# CdPbAs2 (P-4m2): setting the volume per atom by changing the pressure

The target is a volume per atom of 30.3 Å³ for CdPbAs2 (P-4m2), with a tolerance of 0.3 Å³. The pressure is varied, and each setting is calculated with PBE in GPAW. Only the values 0, 2, 4 and 8 GPa can be sampled in the calculations.

A first run at 0 GPa yields 30.9 Å³.

The value so far is too high. We know that pressure lowers the volume per atom. The next run therefore used 2 GPa. It gave 29.6 Å³. No setting meets the target. The settings 0 GPa and 2 GPa are neighbours, and the target of 30.3 Å³ lies between their results. Neither result is within the tolerance. The closest is 0 GPa, with 30.9 Å³. A straight line between the two results reaches the target at about 0.9 GPa.